Finding the share of N replaced by C that gives Hf3Nb5N8 (Amm2) a target lattice parameter c

Runs with PBE in VASP are used to find the share of N replaced by C at which the lattice parameter c of Hf3Nb5N8 (Amm2) equals 12.783 Å within 0.009 Å. Calculations are available only at the following settings: 0, 25, 62.5, 87.5 and 100 %.

The first run, at 25 %, gives 12.717 Å. The value is below the target, but the direction is not yet known, so we try 87.5 %. This gives 12.833 Å. Drawing a straight line through the last two results puts the target near 61 %. At the nearest setting, 62.5 %, the result is 12.777 Å. The search is complete, since the result now meets the target of 12.783 Å within the tolerance. It used three runs.